The task is to find the biaxial strain in the (0001) plane at which LaRu3As2 (P6/mmm) has an in-plane stress of -4.1 GPa. A deviation of 0.4 GPa is allowed. Each run uses MACE-MPA-0 in MACE 0.3.16. Only a fixed set of settings is available. These are -1.6, -0.8, +0.8 and +1.6 %.

The first run is at +1.6 %. It gives 3.9 GPa. The last result was too high. The next step follows from the fact that more stretching needs more tensile stress. We therefore try +0.8 %. The run gives 2.0 GPa. The last two runs give a linear estimate of about -1.77 %. The nearest available setting is -1.6 %. There we get -4.3 GPa. The value lies within the tolerance. We stop after three runs.

The table below lists all runs described above, in the order in which they were made.

| strain (%) | in-plane stress (GPa) |
|---|---|
| 1.6 | 3.9 |
| 0.8 | 2.0 |
| -1.6 | -4.3 |